The question was at which pressure the Fermi velocity of Ti (P6/mmm) comes to 2.397 ×10⁵ m/s, within 0.010 ×10⁵ m/s. I answered it by calculations with PBEsol in the unnamed plane-wave code. Runs are possible only at the following settings: 0, 4, 8 and 12 GPa.

I began at 0 GPa, which gave 2.294 ×10⁵ m/s. 8 GPa was tried next, because the first run, made at the end of the range of settings, gave a value that was too low and left candidates on one side only. It gave 2.493 ×10⁵ m/s.

Drawing a straight line through the last two results, one arrives at about 4.1 GPa. The closest setting available is 4 GPa, and it gave 2.404 ×10⁵ m/s. With this result the target is met within the tolerance, after three runs.